## WSe2 (P6_3/mmc): matching a target minimum direct gap through the strain along [1-100] under uniaxial stress

Our goal was a minimum direct gap of 1.93 eV, within 0.01 eV, for WSe2 (P6_3/mmc). The question was which strain along [1-100] under uniaxial stress gave this, and we found out by calculation with GFN1-xTB in tblite 0.8.0. We could only run calculations at -1, 0, +1 and +2 %, so we limited the search to these settings.

At +2 %, the first calculation gave 1.83 eV. We had started at one end of the range, and the result there was already too low. Because no setting lay further out on that side, the search could only continue in the other direction. The next run used +1 % and returned 1.90 eV. The value moved toward the target but did not reach it. We went further to −1 %, which gave 2.03 eV. With the target between the results at −1 % and +1 %, we chose 0 % as the next setting. It gave 1.97 eV. No available setting gave a value within the tolerance. The target of 1.93 eV was between the results for 0 % and +1 %, and since these two were neighbours, there was nothing left to test between them. We recorded +1 % as the closest, with 1.90 eV, and noted that a straight line between the two results crossed the target at about +0.6 %.